**Matching a wanted volume per atom within a set of crystals of space group R3m**

Target: a volume per atom of 20.4 Å³, with a tolerance of 0.4 Å³. Candidates: 11 crystals of space group R3m. Each is calculated in turn with LDA in CP2K. The mean atomic masses of all candidates are available beforehand and listed here:

<table>
<tr><th>candidate</th><th>mean atomic mass (u)</th></tr>
<tr><td>ScInGeTe4</td><td>106.1</td></tr>
<tr><td>AsPTe2Se</td><td>88.0</td></tr>
<tr><td>ScBi2SbS6</td><td>77.7</td></tr>
<tr><td>MnHgS2</td><td>79.9</td></tr>
<tr><td>Sc2Te2Se</td><td>84.8</td></tr>
<tr><td>ScBi2SbTe6</td><td>135.0</td></tr>
<tr><td>Bi3SbS6</td><td>94.1</td></tr>
<tr><td>Bi2Te2Se</td><td>150.4</td></tr>
<tr><td>Al8SbP7</td><td>34.7</td></tr>
<tr><td>Al2Ga3AsP4</td><td>46.2</td></tr>
<tr><td>ScBi2SbSe6</td><td>105.9</td></tr>
</table>

Earlier results for crystals of space group R3m show that those with a higher mean atomic mass mostly have a larger volume per atom. We use this to guide the choice.

Candidate one: Bi3SbS6. Result: 24.0 Å³. That result is too high, so a crystal with a lower mean atomic mass comes next: Al2Ga3AsP4, whose mean atomic mass is 46.2 u. It gives 20.3 Å³. That matches the target within the tolerance. This crystal is the one we were looking for.